This section determines the strain along [110] under uniaxial stress at which the transverse strain of Li3PS4 (I-42m) reaches 0.79 %, within 0.09 %, using RPBE+D3 calculations in GPAW. Runs can be carried out at -2, -1, +1 and +2 %, and at no other setting.

The search begins at -1 %, where the result is 0.42 %. The value obtained so far is too low. Since a crystal that is stretched in one direction usually shrinks across it, the next run uses -2 %, which gives 0.83 %.

With the result inside the tolerance, the search is complete after two runs. An interpolation between the runs gives about -1.90 % for a value of precisely 0.79 %.